Using r2SCAN in the unnamed plane-wave code, we looked for the strain along [1-100] under uniaxial stress at which the band gap of Si3N4 (P31c) comes to 5.455 eV, allowing a deviation of 0.006 eV. Calculations are available only at -3, -2, -1 and 0 %, so the answer is limited to these settings.

At 0 %, the starting point, the result is 5.339 eV.
With the first run at an extreme setting giving too low a value, there was only one way to go, and −1 % was run next, giving 5.381 eV.
A linear estimate from the last two runs points to about −2.8 %. We used −3 %, as near to this as possible, and found 5.453 eV.
That is close enough to the target, 5.455 eV, and the search stops here after three runs.